Target: a Debye temperature of 113.1 K, give or take 7.0 K. Candidates: 12 crystals of space group P3m1 that contain sulfur. Method: PET-OMat-S+D3(BJ) in UPET 0.3.1, one crystal per run.

The mean atomic mass is known for all candidates. Here it is:

<table>
<tr><th>candidate</th><th>mean atomic mass (u)</th></tr>
<tr><td>Zn2TeS</td><td>72.60</td></tr>
<tr><td>ZnHgS2</td><td>82.52</td></tr>
<tr><td>ZnHg2SeS2</td><td>101.61</td></tr>
<tr><td>Zn3TeS2</td><td>64.64</td></tr>
<tr><td>Mg6Te2Se3S</td><td>55.83</td></tr>
<tr><td>Hg3TeSeS</td><td>140.07</td></tr>
<tr><td>Zn3CdTe2SeS</td><td>84.35</td></tr>
<tr><td>MgZn2SeS2</td><td>49.69</td></tr>
<tr><td>Zn2BeS3</td><td>39.33</td></tr>
<tr><td>Hg2TeS</td><td>140.21</td></tr>
<tr><td>Cd2SeS</td><td>83.96</td></tr>
<tr><td>CdHgS2</td><td>94.28</td></tr>
</table>

Among crystals of space group P3m1 that contain sulfur, a higher mean atomic mass has mostly gone with a lower Debye temperature in earlier results, so the search uses that.

1. Starting with Zn2BeS3, we get a Debye temperature of 412.9 K.
2. Since that is too high, we pick a crystal with a higher mean atomic mass, namely Hg2TeS at 140.21 u. It gives 116.6 K.

That settles it. This crystal is the one looked for.